## Finding the strain along [1-100] under uniaxial stress that gives WMoS4 (P-6m2) the wanted volume per atom

At which strain along [1-100] under uniaxial stress does the volume per atom of WMoS4 (P-6m2) reach 17.44 Å³, within 0.02 Å³? I answer this question with PBE+D3(BJ) calculations in GPAW 26.7.0. The settings at which I am able to carry out runs are -2, -1, 0, +1 and +2 %.

At +2 % the calculation gives 17.56 Å³. My result is too high at this point. Since stretching a crystal usually gives it more volume, the next setting should be 0 %. It gives 17.33 Å³. A linear estimate based on the last two runs gives about +1.0 %. Since +1 % is the nearest setting available, I run it and find 17.44 Å³. This is within the tolerance, so the search ends here.